Screening crystals that contain nitrogen for a chosen Debye temperature

Which of 12 crystals that contain nitrogen has a Debye temperature of 560.6 K, within 10.0 K? The search answers this by calculating one candidate at a time with PET-OMAD-S in UPET. Previous calculations provide the volume per atom of all candidates. The table below lists them.

\begin{tabular}{lr}
\hline
candidate & volume per atom (Å³) \\
\hline
Zr2TiN3 (Immm) & 11.02 \\
Cu2NCl (C2) & 14.07 \\
Sc3ZrN4 (Pm-3m) & 11.26 \\
Al2InAsN2 (I-4m2) & 15.62 \\
Y2Sc3Al3InN9 (P31m) & 11.01 \\
Hf3MoN4 (P-6m2) & 10.92 \\
TaN (I4\_1md) & 10.66 \\
GeSn5N8 (F-43m) & 12.64 \\
Hf4CN3 (Pm-3m) & 11.57 \\
Zr2Ti3N5 (C2/m) & 10.32 \\
Sc3AlGa2N6 (C2/m) & 10.09 \\
Zr3Si3N8 (P31c) & 13.46 \\
\hline
\end{tabular}

The choice of candidates is guided by earlier results. For crystals that contain nitrogen, those with a larger volume per atom mostly have a lower Debye temperature.

Hf3MoN4 is calculated first. It gives 472.9 K. The target is higher than this. A smaller volume per atom is needed. Sc3AlGa2N6, with 10.09 Å³, yields 722.4 K. The last two results define a straight line. It reaches the target at a volume per atom of about 10.63 Å³. TaN is nearest among those left, at 10.66 Å³, and it gives 535.6 K. The straight line through the last two results points to a volume per atom of about 10.58 Å³. The next candidate is Zr2Ti3N5, at 10.32 Å³. Its value is 708.5 K. This search found no crystal that meets the target of 560.6 K. After four runs, the expected volume per atom lies between 10.32 Å³ and 10.66 Å³. None of the candidates not yet tried has a value there. The closest result came from TaN, at 535.6 K.